I look among 11 crystals that contain magnesium for one with an elastic constant C44 of 65.5 GPa, to within 2.0 GPa. Each candidate is calculated in turn with SevenNet-l3i5 in SevenNet. I collect the formation energy of each candidate from earlier calculations in the table below.

| candidate | structure | formation energy (eV/atom) |
|---|---|---|
| MgHg2Te3 | I-4m2 | -0.4013 |
| Mg6TeS5 | P3m1 | -1.2995 |
| Y4MgScFe2 | R-3m | 0.2069 |
| Mg3GaInO6 | R3m | -2.2394 |
| Mg2AlGa3O8 | R-3m | -2.3360 |
| MgSnBi2 | R3m | 0.0191 |
| Mg3Zn4O7 | R3m | -1.9340 |
| MgZn2Se3 | I-4m2 | -0.8851 |
| Li4Mg2GaAu | R3m | -0.3428 |
| Mg4N | Pm-3m | -0.1253 |
| SrMg4Ti | P-6m2 | 0.1460 |

In earlier results for crystals that contain magnesium, formation energies and elastic constants C44 mostly move in opposite directions, a higher formation energy with a lower elastic constant C44. That guides which candidate I try.

The first crystal I calculate is MgSnBi2, with an elastic constant C44 of 4.4 GPa.

Since the value is too low, I pick Mg3GaInO6, whose formation energy is lower at -2.2394 eV/atom. Result: 50.3 GPa.

Below target, so I go to Mg2AlGa3O8, with a lower formation energy of -2.3360 eV/atom, and get 66.2 GPa.

This crystal meets the target of 65.5 GPa, and the search is over.